### Searching crystals that contain indium for a target longitudinal speed of sound

We sought to identify which of 14 crystals that contain indium has a longitudinal speed of sound of 5.67 km/s, to within 0.10 km/s, by calculating the longitudinal speed of sound of one candidate at a time with PET-OMat-S in UPET. The volume per atom of each candidate, as obtained in earlier calculations, appears in the table below.

```
candidate	structure	volume per atom (Å³)
In2B2SbP3	Fmm2	19.904
Li2InSb	P4/mmm	20.542
YGaInP3	C2/m	20.752
Al4In2As5P	Cm	24.847
YScIn2N4	Pmm2	13.100
Ga2In2BiAs3	P3m1	29.020
Al2GaInSb2As2	Pm	28.275
Ga5InAs6	P3m1	24.793
Ga2InAsP2	Imm2	23.531
V3In2N	P4_132	14.166
Sc2AlIn2N5	C2/m	11.561
YIn2Ru3	P6/mmm	19.516
InBPN	R3m	14.114
In2CdSiAs4	I-42m	27.209
```

Among crystals that contain indium, earlier results show that a larger volume per atom generally goes with a lower longitudinal speed of sound. This trend guided the choice of candidates.

The search started with Ga2InAsP2, yielding 4.98 km/s.

Since the value was too low, In2B2SbP3 was calculated next, its volume per atom of 19.904 Å³ being smaller. The result was 4.52 km/s.

Against expectation, In2B2SbP3 took the value further from the target. The volume per atom therefore does not determine the outcome on its own, and the search proceeded. With the result below the target, the search moved to InBPN, whose volume per atom is smaller at 14.114 Å³, and obtained 6.48 km/s.

To lower the value, a candidate with a larger volume per atom was selected. YIn2Ru3, with 19.516 Å³, gave 4.50 km/s.

To raise the value, a candidate with a smaller volume per atom was selected. V3In2N, with 14.166 Å³, gave 5.60 km/s.

As the value lies within the tolerance, this is the crystal sought, found after five runs.